On the biaxial strain in the (001) plane required for a prescribed mean nearest-neighbour distance of InP (zinc blende)

Calculations with GFN1-xTB in tblite are used to find the biaxial strain in the (001) plane at which the mean nearest-neighbour distance of InP (zinc blende) is 2.568 Å, within 0.001 Å. The set of settings at which runs are possible is limited to -4.5, -3, -1.5 and 0 %.

At 0 %, the first calculation yields 2.587 Å.
The current value is too high. It is known that stretching a crystal usually moves its atoms apart. The search therefore moves to -3 %, which yields 2.569 Å.
Since this is within the tolerance, the search terminates here, having required two runs.